### Maximum gap near the Fermi level of YAlO3 (P3m1) as a function of share of O replaced by N

For YAlO3 (P3m1), the maximum gap near the Fermi level is to be brought to 2.558 eV, within 0.080 eV, by choice of share of O replaced by N. Each run is a calculation with PBE in VASP 6.6.1. The set of settings for which results can be obtained is limited to 0, 4.76, 8.33 and 16.67 %.

Starting at 8.33 % gives 1.741 eV. This is too low. One run does not show which way to go, so a second run is made at 4.76 %. It gives 1.843 eV. Since the last step fell short, 0 % is tried next. The result is 2.577 eV. The result lies within the tolerance, and the search stops here, after three runs.